The aim is to find the uniaxial strain along x at which the volume per atom of PtSe2 (CdI2 type) reaches 18.89 Å³, within 0.03 Å³, using PBEsol calculations in the unnamed code. We can run the calculations at -1.5, -1, -0.5, 0, +0.5, +1, +1.5 and +2 %, and at no other settings.

The first run, at 0 %, gives 18.70 Å³. At present the value is too low. Physics tells us that stretching a crystal usually gives it more volume, so +2 % comes next. Its result is 19.08 Å³. Following a linear estimate from the last two results, the target lies near +1.00 %, so the next run is at +1 %. It gives 18.89 Å³. Being within the tolerance, this result concludes the search.